The mean nearest-neighbour distance of Hf5Al2C3 (R-3m) is to reach 2.4015 Å, within 0.0007 Å, by a suitable choice of biaxial strain in the (0001) plane. Calculations with SevenNet-0 in SevenNet 0.13.0 find it. Only the settings -3.6, -2.4, -1.2 and 0 % can be used for runs.

At −2.4 %, the first run gives 2.4052 Å.

The value is too high. We know that stretching a crystal usually moves its atoms apart, so −3.6 % is the setting to try, and it yields 2.4017 Å. This matches 2.4015 Å within the tolerance, which ends the search.